Goal: a band gap of 3.03 eV, to within 0.20 eV. The candidates are 12 crystals of space group C2/c. PBEsol calculations in SIESTA are run for one at a time. The geometry was not relaxed here. That step used PBE beforehand. The mean atomic mass of each candidate is already known:

<table>
<tr><th>candidate</th><th>mean atomic mass (u)</th></tr>
<tr><td>Li2ZrO3</td><td>25.5</td></tr>
<tr><td>TiSi2O6</td><td>22.2</td></tr>
<tr><td>Sc2AlN3</td><td>26.5</td></tr>
<tr><td>YTaO4</td><td>55.6</td></tr>
<tr><td>In2PtBi2</td><td>168.5</td></tr>
<tr><td>Li2CO3</td><td>12.3</td></tr>
<tr><td>Pb3TeSe2</td><td>151.2</td></tr>
<tr><td>SrLaI4</td><td>122.4</td></tr>
<tr><td>Li2TiO3</td><td>18.3</td></tr>
<tr><td>Co4B3</td><td>38.3</td></tr>
<tr><td>Nb2O5</td><td>38.0</td></tr>
<tr><td>CsGaS2</td><td>66.7</td></tr>
</table>

We can use a trend here. Earlier results for crystals of space group C2/c show that the band gap is mostly smaller where the mean atomic mass is higher. This points to the next candidate. The first candidate is In2PtBi2. Its band gap comes out at 0.00 eV. That is too low. So a crystal with a lower mean atomic mass comes next: CsGaS2, whose mean atomic mass is 66.7 u. It gives 2.97 eV. That is close enough to 3.03 eV. The search ends after two runs.